For AgInTe2 (P-4m2), the density depends on the share of Te replaced by Se. The search seeks a density of 5.80 g/cm³, within 0.01 g/cm³. The calculations use the unnamed code with PBEsol. Calculations are available only at 0, 25, 50, 75 and 100 %.

At 75 %, the first result is 5.88 g/cm³. The value is above the target. The direction is not yet known, so a second run follows at 100 %. The result is 5.80 g/cm³. This is close enough to the target. The search took two runs in all.